This section looks for a crystal among 10 sulfur-doped crystals whose substitution energy is 2.2 eV, within 0.2 eV. Candidates are calculated one after another with MACE-MPA-0 in MACE. The table below lists the change in volume per atom of each candidate, taken from earlier calculations.

```
candidate	crystal structure	defect	change in volume (%)
SrTiO3	cubic perovskite	S-doped, cell of 40 atoms	3.261
AlGa2N3	P3m1	S-doped, cell of 24 atoms	6.008
GaAs	I-4m2	S-doped, −3% biaxial strain in the (001) plane, cell of 32 atoms	-0.462
Al2PN	P3m1	S-doped, cell of 36 atoms	4.101
SiGe5N8	Cc	S-doped, cell of 28 atoms	2.166
AlInP2	R3m	S-doped, cell of 28 atoms	0.168
Mg3Br4F2	I4/mmm	S-doped, cell of 36 atoms	-0.348
Zr3O	P6_322	S-doped, cell of 24 atoms	3.078
BaZnSnSb2	Cmc2_1	S-doped, cell of 30 atoms	-0.452
KNaMg2As2	Pmm2	S-doped, −1.5% biaxial strain in the (100) plane, cell of 24 atoms	-0.340
```

Guided by earlier results for sulfur-doped crystals, the search assumes that a larger change in volume per atom mostly means a higher substitution energy. Starting with S-doped SrTiO3, the calculation gives 4.5 eV. With the result too high, S-doped AlInP2 follows, having a smaller change in volume per atom of 0.168 %. It gives -0.4 eV. By a linear estimate from the last two results, the target corresponds to a change in volume per atom of about 1.809 %. Among those left, S-doped SiGe5N8 is nearest with 2.166 %. It gives 1.0 eV. Too low. The search turns to S-doped Zr3O, whose change in volume per atom of 3.078 % is larger, and finds 3.3 eV. Outcome of the search: no match. From the guiding rule and the results so far, the change in volume per atom sought is between 2.166 % and 3.078 %. Among the candidates that remain untried, none has a value in this range. Of all the computed crystals, S-doped Zr3O came closest, at 3.3 eV.